Goal: a density of 5.372 g/cm³ for Ge2Sn2Se3S (Pm), within 0.005 g/cm³, by choosing the strain along [100] under uniaxial stress. Method: rev-vdW-DF2, run in VASP 6.6.1. Runs are available only at -2.4, -1.2, 0, +1.2 and +2.4 %.

The first run, at +1.2 %, gives 5.401 g/cm³.

So far the value is too high. We know that stretching a crystal usually lowers its density. The search therefore moves to +2.4 %. The result is 5.375 g/cm³. This meets the target. At +2.4 %, the value is 5.375 g/cm³. The search took two runs.